We have 11 crystals that contain lanthanum and want one whose bulk modulus is 66.78 GPa, give or take 5.00 GPa. The bulk modulus is calculated with PBEsol in VASP, one candidate at a time.

From previous calculations we know the formation energy for every candidate. Here they are:

```
candidate,structure,formation energy (eV/atom)
Sr3Ca4La,Im-3m,0.0715
LaNbO4,C2/c,-3.2644
LaPb2Bi,P4/mmm,-0.5298
LaSc2BiO6,R3,-3.0354
LaTl3,Cu3Au type,-0.4030
La2SeO2,P-3m1,-3.1747
LaIr2,cubic Laves,-0.7022
LaGa3,Cu3Au type,-0.4927
La2Al3Ga3Pd4,P6/mmm,-0.8247
La2MgSiO6,R-3,-3.3058
LaAgPb2,P4/nmm,-0.3923
```

Among crystals that contain lanthanum, a higher formation energy has mostly gone with a lower bulk modulus in earlier results, so that is our guide here. First up is La2Al3Ga3Pd4, with a bulk modulus of 115.15 GPa. That is too high, so we moved to a crystal with a higher formation energy: LaAgPb2, at −0.3923 eV/atom. It gives 59.11 GPa. From the last two points, a straight line suggests a formation energy of about −0.4515 eV/atom. We picked LaGa3, the closest remaining candidate at −0.4927 eV/atom, and got 68.12 GPa. With that, we have found the crystal we wanted, and no further candidates need checking.